One at a time, 10 films with (0001) faces are examined with PET-MAD-S 1.6 in UPET to find a crystal whose surface energy comes to 0.58 J/m², within 0.09 J/m². For each candidate, the mean nearest-neighbour distance is already known from previous calculations:

| candidate | crystal structure | film | mean nearest-neighbour distance (Å) |
|---|---|---|---|
| GaP(0001) | R-3m | 12.9 Å | 2.33 |
| CaMg2Sb2(0001) | P-3m1 | 7.6 Å | 2.87 |
| ZnPd3(0001) | P6_3/mmc | 4.5 Å | 2.63 |
| Ge(0001) | P6_3/mmc | 12.0 Å | 2.89 |
| ZrCu2P2(0001) | P-3m1 | 12.2 Å | 2.34 |
| TiW2(0001) | CdI2 type | 13.7 Å | 2.64 |
| Ti3Sn(0001) | P6_3/mmc | 4.7 Å | 2.77 |
| SiO2(0001) | P3_221 | 5.5 Å | 1.57 |
| Zr3N2(0001) | R-3c | 7.9 Å | 2.15 |
| Li3Bi(0001) | P6_3/mmc | 4.2 Å | 2.68 |

For films with (0001) faces, earlier work suggests a general tendency: where the mean nearest-neighbour distance is larger, the surface energy is mostly lower. The search makes use of this.

The search starts with Ge(0001), which gives 0.37 J/m².

The result falls short of the target, and the search turns to a smaller mean nearest-neighbour distance. The choice is Ti3Sn(0001), at 2.77 Å, which yields 1.66 J/m².

A linear estimate from the last two results gives a mean nearest-neighbour distance of about 2.87 Å. CaMg2Sb2(0001) is nearest among those left. Its mean nearest-neighbour distance is 2.87 Å, and it gives 0.59 J/m².

This is the crystal the search was meant to find, and it took three runs to reach it.